This entry documents a search for the pressure at which GeSn (zinc blende) attains a mean nearest-neighbour distance of 2.572 Å (tolerance 0.004 Å), using PBEsol in VASP. Results exist for the settings 0, 1.5, 3, 4.5 and 6 GPa only. Intermediate settings were not computed.

A first calculation at 0 GPa gives 2.655 Å.

As pressure usually brings the atoms closer together, and the value obtained so far was too high, the search continued with 1.5 GPa. The result was 2.631 Å.

A linear estimate from the last two results places the target near 5.2 GPa. The closest setting, 4.5 GPa, gives 2.592 Å.

From the last two points, a linear estimate puts the target at roughly 6.0 GPa. The nearest setting is 6 GPa, where the result is 2.575 Å.

The search therefore ends, having required four runs in total.